For GaSb (zinc blende), we look for the share of Sb replaced by Bi that brings the density to 6.41 g/cm³, within 0.09 g/cm³. Each run uses PET-MAD-S 1.6 in UPET. The settings we can actually compute are 0, 25, 50, 75 and 100 %, and that is the full list.

Our first try is at 75 %, and it comes out at 6.81 g/cm³.

That lands above the target. To see which way to go, we run a second time at 50 % and get 6.39 g/cm³.

That falls inside the tolerance around the target, and we are done after two runs.